Among 14 crystals that contain sodium, one with a bulk modulus of 60.7 GPa, within 1.0 GPa, is to be found. Candidates are calculated one by one with PET-MAD-S 1.6+D3(BJ) in UPET.

For each candidate, the formation energy is available from earlier calculations, as listed here.

| candidate | formation energy (eV/atom) |
|---|---|
| Na4SeS (Pmmn) | -1.3240 |
| Na3LiH4 (Pm-3m) | -0.2977 |
| NaAgSe (P4/nmm) | -0.6656 |
| KNaSe (P4/nmm) | -1.2925 |
| NaBiF4 (R-3m) | -2.7432 |
| Na2LiF3 (Immm) | -3.0468 |
| NaAsF4 (R-3m) | -2.3241 |
| NaBiS2 (Cmmm) | -0.9741 |
| NaYF4 (R-3m) | -4.0001 |
| NaLiSe (P4/nmm) | -1.3553 |
| NaHgSb (P6_3/mmc) | -0.2924 |
| Na8SeS3 (Pm-3m) | -1.3406 |
| NaAgCl2 (P4/mmm) | -1.4218 |
| NaGaTeS (R3m) | -0.8712 |

Among crystals that contain sodium, a higher formation energy mostly goes with a lower bulk modulus, according to earlier results. This helps us choose the next candidate.

We start with Na3LiH4. The calculation gives 25.0 GPa.

The value falls short, which points to a crystal with a lower formation energy. For Na2LiF3 (formation energy -3.0468 eV/atom) the calculation yields 60.5 GPa.

The result fits the target of 60.7 GPa, so this is the crystal we wanted. In all, the search took two runs.